The aim was to find the biaxial strain in its plane for which La2GeBr2 (single layer) has an electron affinity of 4.01 eV, to a tolerance of 0.01 eV. Calculations were carried out with HSE06@PBE in GPAW. Structural relaxation had been performed separately, using r2SCAN, before the properties were calculated. Runs are available at 0, +0.8, +1.6 and +2.4 % and at no other settings.

We began at +2.4 %, which yielded 3.85 eV. The result at the limiting setting was too low, which left a single direction open for the search. The value obtained with +0.8 % was 3.96 eV. A straight line through the last two points reaches the target at about +0.07 %. The nearest available setting is 0 %, which gave 4.01 eV. With this value inside the tolerance, the search was concluded.

The table below lists all runs described above in the order in which they were carried out.

```
strain (%)  electron affinity (eV)
2.4                           3.85
0.8                           3.96
0                             4.01
```